The task is to find which of 14 crystals that contain aluminium has a band gap of 1.8 eV, within 0.2 eV. Single-candidate runs with RPBE in SIESTA are used. Structures: relaxed with PBEsol prior to the calculations reported here. The following table gives the mean atomic mass, known beforehand, for every candidate.

| candidate | mean atomic mass (u) |
|---|---|
| AlGa3P2N2 (P3m1) | 40.8 |
| Al2InBN4 (Cm) | 29.5 |
| AlGa2In2N5 (R3m) | 46.6 |
| Al3InN4 (P6_3mc) | 31.5 |
| Hf3AlN (Cmcm) | 115.3 |
| TiAl4W (Amm2) | 56.6 |
| Al5SbP4 (I-4) | 38.1 |
| Y6AlInN8 (C2/m) | 49.2 |
| Al2SiO5 (Cmcm) | 20.3 |
| LaYAl2O6 (I-42m) | 37.8 |
| AlInAsP (Pm) | 61.9 |
| YAl2GaO6 (Cm) | 30.9 |
| YAlN2 (P3m1) | 36.0 |
| TiAl8NiCu2 (P422) | 37.5 |

In earlier results for crystals that contain aluminium, mean atomic mass and band gap mostly move in opposite directions, with a higher mean atomic mass corresponding to a smaller band gap. Candidates are chosen accordingly.

1. Run 1: Al3InN4, band gap 2.9 eV.
2. Above target, so the next choice is AlGa2In2N5, with a higher mean atomic mass of 46.6 u. It yields 0.7 eV.
3. A straight line through the last two results puts the target at a mean atomic mass of about 39.0 u. Of the remaining candidates, Al5SbP4 comes nearest (38.1 u). It gives 1.5 eV.
4. By a linear estimate, the target corresponds to a mean atomic mass of roughly 34.9 u. Of those left, YAlN2, at 36.0 u, is the closest and yields 1.9 eV.

With a deviation from 1.8 eV inside the tolerance, this crystal is the one sought.